This search identifies, among 17 crystals that contain lead, a crystal whose formation energy equals −2.413 eV/atom within 0.100 eV/atom, calculating one candidate at a time (PBE, GPAW).

Earlier calculations give the volume per atom of each candidate:

```
candidate                volume per atom (Å³)
Nb6SnPb (Pm-3)                          18.99
Cs4PbCl6 (R-3c)                         40.01
SnPbF4 (P2_1)                           19.31
Cs4CaSn2PbBr12 (I4/mmm)                 40.99
BaSn2PbO6 (P4/mmm)                      14.24
GePb3C2 (Pm)                            23.30
BaTi2PbO6 (Amm2)                        13.28
PbICl (half-Heusler)                    35.84
ScPb2BiO6 (P4/mmm)                      14.63
GePb2 (P-3m1)                           36.49
BaZr2TiPb2O9 (P3m1)                     14.17
Cs2GePbI6 (P4/m)                        47.13
SiGe2Pb (P-4m2)                         27.04
Pt3Pb (Cu3Au type)                      17.56
HfTiPb2O6 (Fm-3m)                       13.44
Zr2TiPb3O9 (Amm2)                       14.23
Zn3WPb3Sb2O14 (P321)                    15.98
```

Guided by earlier results, in which crystals that contain lead with a larger volume per atom mostly show a higher formation energy, the search proceeds accordingly.

For GePb2, the first candidate, the formation energy is 0.248 eV/atom.

The result exceeds the target. Next is BaTi2PbO6, with a smaller volume per atom of 13.28 Å³, which yields −2.671 eV/atom.

A linear estimate places the target near a volume per atom of 15.33 Å³. The closest remaining candidate, Zn3WPb3Sb2O14 at 15.98 Å³, yields −1.414 eV/atom.

The linear estimate is a volume per atom of about 13.83 Å³. BaZr2TiPb2O9, whose volume per atom is 14.17 Å³, comes nearest and gives −2.667 eV/atom.

To raise the result, the next candidate has a larger volume per atom: ScPb2BiO6 at 14.63 Å³, yielding −1.525 eV/atom.

Since the value lies above the target, we turn to Zr2TiPb3O9, whose volume per atom is smaller at 14.23 Å³. It gives −2.406 eV/atom.

With this result, the crystal matching −2.413 eV/atom is found.